What thickness of a film with (110) faces gives SiS2 (I-42d) a minimum direct gap of 2.50 eV, within 0.01 eV? PBE calculations in CP2K provide the answer. Relaxation of the structures was done separately, with PBEsol. The choice is limited to 7.8, 9.7, 11.7 and 13.6 Å, since runs are possible only there.

The search starts at 11.7 Å, which gives 2.47 eV. A second run is needed to find the direction, as the value is too low. At 7.8 Å it gives 2.34 eV. Reversing direction, a run at 13.6 Å gives 2.50 eV. The search therefore ends, since the result is within the tolerance.